**Locating a target electron affinity among films that contain gallium**

The task is to pick, from 10 films that contain gallium, a crystal with an electron affinity of 4.37 eV within 0.04 eV. We calculate the electron affinity with PBE in VASP, one candidate at a time. For each candidate the band gap is already known from earlier calculations. These values are collected below.

```
candidate	crystal structure	film	band gap (eV)
Al4GaAs5(100)	Imm2	6.1 Å	0.344
AlGa2InAs4(11-20)	R3m	6.2 Å	0.407
Al2Ga2AsP3(11-20)	R3m	3.9 Å	1.990
Al4GaP5(100)	I-4m2	3.9 Å	2.202
Ga2AsP(11-20)	R3m	6.0 Å	0.418
AlGa2P2N(010)	Cm	7.3 Å	1.735
GaBAs2(11-20)	R3m	7.5 Å	0.646
GaAs(110)	zinc blende	14.2 Å	0.727
GaInAs2(11-20)	P3m1	8.4 Å	1.112
GaInSbP(11-20)	R3m	6.4 Å	0.235
```

Earlier results help here. Among films that contain gallium, those whose band gap is larger mostly have an electron affinity that is smaller, and this guides the choice. The first candidate is Al2Ga2AsP3(11-20), and its electron affinity comes out as 3.73 eV. The value lies below the target, so the next candidate should have a smaller band gap. We choose GaInAs2(11-20) (1.112 eV) and obtain 4.00 eV. The result is too low. Following the rule of thumb, we pick Ga2AsP(11-20), which has a smaller band gap of 0.418 eV, and obtain 4.77 eV. The last two results, taken along a straight line, point to a band gap of about 0.779 eV. Among those left, GaAs(110) with 0.727 eV is nearest, and it gives 4.17 eV. A straight line through the last two results puts the target at a band gap of about 0.624 eV. Of the remaining candidates, GaBAs2(11-20) comes nearest with 0.646 eV, and it gives 4.34 eV. This is the crystal that was sought, so the search ends here.